**Tuning the uniaxial stress of BiSbTe2Se (P2_1/m) by strain along [100] under uniaxial stress**

At which strain along [100] under uniaxial stress does the uniaxial stress of BiSbTe2Se (P2_1/m) come to 0.619 GPa, within 0.100 GPa? We answer this with PBE+D3(BJ) calculations in VASP. Calculations are available only at -2.4, -1.2, +1.2 and +2.4 %.

We begin at −2.4 %, which gives −1.315 GPa. The value so far is too low. Since more stretching needs more tensile stress, the next run used −1.2 %, which gave −0.651 GPa. A straight line through the two most recent points meets the target near +1.1 %. The run at +1.2 %, the nearest possible setting, yields 0.654 GPa. The target of 0.619 GPa is thus met within the tolerance, and the search stops here.